At which biaxial strain in the (001) plane does the maximum zone-centre phonon frequency without LO shift of Ba2TaAlO6 (P4/mmm) come to 730 cm⁻¹, within 3 cm⁻¹? This is answered with calculations in VASP, using PBEsol. We can run calculations at the following settings only: -2, -1, 0, +1 and +2 %.

The first setting tried is -1 %. The calculation gives 681 cm⁻¹.
The first value lies below the target. One run cannot tell which way to move. A second run at +1 % gives 712 cm⁻¹.
A linear estimate from the last two runs puts the target near +2.2 %. The closest setting that can be used is +2 %. The run there gives 728 cm⁻¹.
The result lies within the tolerance. The search took three runs in total.